The mean nearest-neighbour distance of AlBN2 (R3m) depends on the biaxial strain in the (0001) plane. We look for the biaxial strain in the (0001) plane at which it equals 1.6456 Å, within 0.0009 Å. All runs use SevenNet-0 in SevenNet 0.13.0. Only the settings -1.6, -0.8, 0, +0.8 and +1.6 % are available for the calculations.

Step 1: run at +1.6 %. The value is 1.6498 Å. We have a value that is too high. It is known that stretching a crystal usually moves its atoms apart. That points the search toward +0.8 %. With +0.8 % we obtain 1.6454 Å. This is within the tolerance. The search ends here.